For ZnCd3S4 (P-43m), which shear strain between [001] and [110] gives a minimum direct gap of 1.12 eV? Within 0.01 eV is close enough. Calculations with PBEsol+SOC in GPAW will tell. Structural relaxation was done first, with PBEsol, not with the method used for the values here. Only a fixed set of settings is allowed: 0, +1.5, +3 and +4.5 %.

We start at 0 %. The result is 1.17 eV. The first setting was the outermost one available. Its value was too high. So the remaining choices all lie on one side. We try +3 % next and obtain 1.12 eV. This meets the target of 1.12 eV. We stop here.